The effective electron mass of crystals that contain chlorine and the search for a wanted value

The target is an effective electron mass of 0.18 mₑ, with a tolerance of 0.02 mₑ, and the candidates are 15 crystals that contain chlorine. Their effective electron mass is calculated one by one with LDA in FLEUR. The crystal structures were not relaxed with the method used for the properties but, in a preceding step, with PBEsol.

The following table collects the band gap of every candidate, taken from earlier calculations.

```
candidate    structure  band gap (eV)
Na4MgCdCl8        P2/m          3.781
Li4ClF3          Pm-3m          7.254
CsCl         rock salt          4.589
K4ClF3           Pm-3m          5.257
AgCl          wurtzite          0.891
Li6IBrCl4         Cmmm          4.854
K3BaSe2Cl       P4/mmm          0.852
CaCl2         fluorite          4.511
Sr2SbCl           P3m1          1.036
K2TeCl6          Fm-3m          2.327
Li2ClF          P4/mmm          6.151
BaCl2             Pnma          4.752
Mg2SbCl           P3m1          0.750
Cs2Pb2BrCl5       Cmmm          1.826
Li4Cl3F          Pm-3m          5.558
```

Earlier results suggest a useful rule for crystals that contain chlorine: where the band gap is larger, the effective electron mass is mostly larger as well. The search followed this rule in choosing candidates.

The first candidate is Na4MgCdCl8, and its effective electron mass comes out as 0.44 mₑ. This is too high, so a crystal with a smaller band gap is tried next: Mg2SbCl, whose band gap is 0.750 eV. It gives 0.19 mₑ. With this result the search is complete: this crystal is the one that was looked for, and it took two runs to find it.